## Setting the biaxial strain in its plane for a given minimum optical phonon frequency of AlCl3 (single layer)

For AlCl3 (single layer), the biaxial strain in its plane is to be found at which the minimum optical phonon frequency comes to 115.98 cm⁻¹, with a tolerance of 0.50 cm⁻¹. The runs are done with PET-MAD-S 1.6+D3(BJ) in UPET. Runs can be performed at the following settings only: -2, -1, 0, +1 and +2 %.

A first run at −1 % gives 119.14 cm⁻¹.

The value is too high. Since the direction is not yet known, −2 % is tried next, and 120.99 cm⁻¹ is obtained.

Linear estimation from the last two runs points to about +0.7 %, so +1 % is used as the nearest setting. This yields 114.50 cm⁻¹.

The linear estimate from the last two runs is about +0.3 %. At 0 %, the closest setting available, 117.01 cm⁻¹ is obtained.

Between the neighbouring settings 0 % and +1 % the target of 115.98 cm⁻¹ is crossed, yet neither result falls within the tolerance. The best result, 117.01 cm⁻¹, was obtained at 0 %. If a straight line is drawn between the two results, 115.98 cm⁻¹ is reached at about +0.4 %.